# Finding the biaxial strain in the (001) plane that gives ZrHf2MoO8 (P2) a chosen volume per atom

We seek the biaxial strain in the (001) plane at which ZrHf2MoO8 (P2) has a volume per atom of 14.319 Å³, to within 0.010 Å³. The answer comes from PET-OMat-S calculations run in UPET 0.3.1. No settings other than -0.8, 0, +0.8 and +1.6 % can be run.

At 0 %, the first calculation gives 14.107 Å³. So far the value is too low. The relevant fact is that stretching a crystal usually gives it more volume. Accordingly, +1.6 % is tried next. Its result is 14.313 Å³. At +1.6 %, the value of 14.313 Å³ lies close enough to 14.319 Å³. The search is complete after two runs.